Target: bulk modulus of 17.4 GPa ± 1.0 GPa among 10 crystals of space group P-6m2 that contain chlorine. Candidates are calculated one by one with MACE-MPA-0 in MACE 0.3.16. The table lists the formation energy of each candidate, taken from earlier calculations.

```
candidate,formation energy (eV/atom)
Tl3BrCl2,-1.062
Cs3ICl2,-1.899
Mn2PCl,-0.405
CsBa2AsCl2,-1.761
Tl3ICl2,-0.991
CaCdAsCl,-1.142
K3ICl2,-1.863
Na3BrCl2,-1.795
KSr2AsCl2,-1.751
Mg2PCl,-0.980
```

For crystals of space group P-6m2 that contain chlorine, earlier results link formation energy and bulk modulus: where the formation energy is higher, the bulk modulus is mostly higher as well. This sets the order of the search. Run 1, Cs3ICl2: 12.4 GPa. Below target. Next is CsBa2AsCl2, with a higher formation energy of -1.761 eV/atom: 19.4 GPa. From the last two results on a straight line, the target lies at about -1.800 eV/atom in formation energy. The run on Na3BrCl2 (-1.795 eV/atom) gives 20.3 GPa. The rule of thumb fails for Na3BrCl2: its result moved away from the target. So formation energy is not the only factor. The search goes on. To bring the value down, K3ICl2 is chosen for its lower formation energy (-1.863 eV/atom). Result: 16.6 GPa. This crystal is the one that was looked for, and the search ends.